# Screening crystals of three elements for a target longitudinal speed of sound

This search looks for a crystal with a longitudinal speed of sound of 4.408 km/s, within 0.200 km/s, among 13 crystals of three elements. Each candidate in turn gets a WC calculation in SIESTA.

We already know the mean atomic mass of each candidate. The values follow.

| candidate | structure | mean atomic mass (u) |
|---|---|---|
| NbWSi | P-62m | 101.6 |
| HgPb2Te3 | P-3m1 | 166.3 |
| CaAl2C2 | P2/m | 23.6 |
| Cs2IBr | Heusler | 118.2 |
| Sr2AsBr | R-3m | 82.5 |
| Y2ZnRh | P4/mmm | 86.5 |
| YIn2N3 | P-3m1 | 60.1 |
| Sc2GaN3 | I4/mmm | 33.6 |
| Na4HgSb2 | R-3m | 76.6 |
| Hg4TeSe3 | Cmmm | 145.9 |
| Mg3SnSe4 | Pm-3m | 63.4 |
| MgHgSe2 | P3m1 | 95.7 |
| LuTeF | R-3m | 107.2 |

Earlier results for crystals of three elements show that those with a higher mean atomic mass mostly have a lower longitudinal speed of sound. This guides the choice of the next candidate.

First, we calculate LuTeF and obtain 3.503 km/s. To bring the result up toward the target, we choose a lower mean atomic mass: Y2ZnRh with 86.5 u, giving 4.357 km/s. This crystal matches the target of 4.408 km/s, so no further candidate is needed.